## Selecting among crystals that contain bismuth by Young's modulus

Using PET-OMat-S in UPET, we calculate the Young's modulus of 13 crystals that contain bismuth one by one until a value of 158 GPa, within 6 GPa, is found. Values of volume per atom for all candidates, known from earlier calculations, are collected in the table below.

| candidate | structure | volume per atom (Å³) |
|---|---|---|
| BiSbO4 | Cmmm | 14.74 |
| YPdBi | half-Heusler | 25.45 |
| GaTlBi2 | P3m1 | 38.39 |
| AlGaBiP | Pmm2 | 26.62 |
| AgBiP2Se6 | P2_1 | 29.48 |
| Y3ScPt4Bi4 | P-43m | 25.02 |
| AuSnBi | P3m1 | 27.51 |
| LaBiS3 | P3m1 | 26.54 |
| GaIn3BiAs3 | Amm2 | 30.71 |
| K2Mg2BiSb | P4mm | 33.68 |
| BiSbTe2Se | Cm | 34.54 |
| LaAl2BiO6 | P4/mmm | 10.96 |
| Co2BiP | P-6m2 | 15.59 |

The choice of candidates follows a trend from earlier results for crystals that contain bismuth: a larger volume per atom mostly comes with a lower Young's modulus.

The first candidate is GaTlBi2, with a calculated Young's modulus of 34 GPa. Since the result falls short of the target, the next candidate has a smaller volume per atom. This is YPdBi (25.45 Å³), which gives 99 GPa. Drawing a straight line through the last two points gives a volume per atom of about 13.70 Å³ for the target. BiSbO4, with 14.74 Å³, is the nearest of those left and gives 161 GPa. The search is thus complete after three runs, with this crystal as the result.